Tuning the density of Sr2MgTeO6 (P4/mmm) by pressure

At which pressure does the density of Sr2MgTeO6 (P4/mmm) come to 5.485 g/cm³? The tolerance is 0.010 g/cm³. Runs are done with SevenNet-0 in SevenNet 0.13.0. The available settings are 0, 2, 4 and 6 GPa. No others can be run.

Run 1, at 0 GPa: 5.300 g/cm³. The result is too low. From physics, pressure raises the density. That points to 4 GPa as the next setting. 4 GPa gives 5.483 g/cm³. The value is within the tolerance. The target was 5.485 g/cm³. Runs made: two runs.